Screening of crystals that contain gallium for minimum direct gap

Calculations with HSEsol in the unnamed plane-wave code, made for one candidate at a time, are used to identify which of 8 crystals that contain gallium has a minimum direct gap of 1.24 eV, within 0.04 eV. Before these calculations, all structures had been relaxed using PBE+D3(BJ).

For all candidates, the mean atomic mass is known already, as listed here.

| candidate | structure | mean atomic mass (u) |
|---|---|---|
| Ga3In3TeSe5 | Cm | 90 |
| Ga3InS4 | P3m1 | 57 |
| Ga3Tl3TeSe5 | Cm | 112 |
| ZnGa2S4 | R-3m | 48 |
| GaCuCl4 | P2/m | 46 |
| Ga8Te2Se3S3 | P3m1 | 72 |
| Ga3InSe4 | P3m1 | 80 |
| Ga2SeS | P-6m2 | 63 |

Among crystals that contain gallium, a higher mean atomic mass has mostly gone with a smaller minimum direct gap in earlier results. The choice of candidate follows this.

As a starting point, Ga3InS4 is calculated, giving a minimum direct gap of 2.04 eV.

Too high a result leads to Ga3In3TeSe5, a candidate with a higher mean atomic mass (90 u). The calculation gives 1.09 eV.

A linear estimate puts the target at a mean atomic mass of about 85 u. Of the remaining crystals, Ga3InSe4 is nearest, at 80 u, and it yields 1.27 eV.

Since its value falls within the tolerance, this crystal is the one sought.